The thickness of a film with (11-20) faces at which the ionisation energy of GaInP2 (P3m1) reaches 5.635 eV, within 0.020 eV, was determined from r2SCAN calculations performed with VASP. No runs are possible at settings other than 4, 6, 8 and 10 Å.

At 4 Å, a value of 5.868 eV was obtained. The first run sat at the edge of the available settings and exceeded the target. The search therefore moved inward to 8 Å, where the result was 5.646 eV. With this value, the target is reproduced within the tolerance, and the search was terminated.